Screening crystals of the CsCl type for a given lattice parameter a

Which of 11 crystals of the CsCl type has a lattice parameter a of 3.6063 Å, within 0.0500 Å? The lattice parameter a is calculated for one candidate at a time with RPBE+D4 in VASP 6.6.1.

The candidates and their known mean atomic masses are as follows.

| candidate | mean atomic mass (u) |
|---|---|
| AlRu | 64.03 |
| AlNi | 42.84 |
| SnTe | 123.16 |
| PbSe | 143.09 |
| WS | 107.95 |
| PbTe | 167.40 |
| CsI | 129.91 |
| TiCo | 53.40 |
| PbS | 119.63 |
| GaF | 44.36 |
| AlFe | 41.41 |

Among crystals of the CsCl type, a higher mean atomic mass has mostly gone with a larger lattice parameter a in earlier results, and the search uses this. We begin with AlNi. Its lattice parameter a comes out as 2.8506 Å. To raise the result, we choose WS, whose mean atomic mass of 107.95 u is higher. The calculation gives 2.9705 Å. Since the value falls short of the target, PbSe follows, with a higher mean atomic mass of 143.09 u. It yields 3.7201 Å. The last two results, joined by a straight line, reach the target at a mean atomic mass of about 137.76 u. Next comes CsI, the closest left at 129.91 u, which gives 4.6932 Å. Against the rule of thumb, CsI lies further from the target. Other factors than the mean atomic mass play a part, and we go on. To lower the result, we choose PbS, whose mean atomic mass of 119.63 u is lower. The calculation gives 3.6014 Å. This result lies within the tolerance, which identifies the crystal being searched for.